**Protocol: the pressure needed for a target lattice parameter c of HC2 (P2_1/c)**

The question is at which pressure the lattice parameter c of HC2 (P2_1/c) reaches 14.62 Å, within 0.08 Å. I answer it with r2SCAN+D3(BJ) calculations in the unnamed code. My calculations are restricted to the settings 0, 2, 4 and 6 GPa, so I cannot evaluate any value in between.

At 0 GPa, the first calculation yields 15.81 Å.

The result so far is too high. Since pressure usually shortens the lattice parameters, I move to 2 GPa, which gives 15.06 Å.

A straight line through the last two runs reaches the target at about 3.2 GPa. The nearest available setting is 4 GPa, which gives 14.62 Å.

This is within the tolerance, so I stop here.